# Search for the pressure that gives NbAlRu2 (Heusler) the wanted shear modulus

Using VASP with PBEsol, a series of runs for NbAlRu2 (Heusler) was made to locate the pressure that gives a shear modulus of 138 GPa to within 1 GPa. Runs are restricted to 0, 3, 6, 9 and 12 GPa.

The first run, at 0 GPa, gives 126 GPa. Here the opening run sat at a limit of the range and came out too low. The search therefore turns to the remaining side, where 6 GPa gives 134 GPa. Next, 9 GPa is chosen as the available setting nearest to 9.0 GPa, where a straight line through the last two results meets the target. It gives 138 GPa. This lies within the tolerance, so the search ends here.